### The strain along [11-20] under uniaxial stress required for a target band gap of Ge2Sb2Te5 (P-3m1)

The task is to find the strain along [11-20] under uniaxial stress at which Ge2Sb2Te5 (P-3m1) has a band gap of 0.427 eV, within 0.003 eV, using HSE06@PBE in GPAW 26.7.0. Before these calculations, the structures had been relaxed with rev-vdW-DF2. Calculations are available only at the following settings: -2, -1, +1 and +2 %.

Starting at +1 %, the value comes out as 0.418 eV. A second run is needed to find the direction, since the value is too low. At −1 % it gives 0.398 eV. A straight line through the two latest runs gives about +1.9 %. Rounded to the nearest setting, +2 %, the run yields 0.426 eV. With this value inside the tolerance, the search is complete after three runs.